Adjusting biaxial strain in the (111) plane in Mg4TeSe3 (Pm-3m) until the mean nearest-neighbour distance matches the target

I am searching for the biaxial strain in the (111) plane that brings the mean nearest-neighbour distance of Mg4TeSe3 (Pm-3m) to 2.7804 Å, within 0.0030 Å. Each run is an mBEEF calculation in VASP 6.6.1. The settings open to me are -2, -1, 0, +1 and +2 %, and nothing else.

Starting at 0 %, I get 2.7929 Å.

The current value is too high, and stretching a crystal usually moves its atoms apart. That points me to -1 %, which came out at 2.7794 Å.

This is within tolerance, so the search ends after two runs.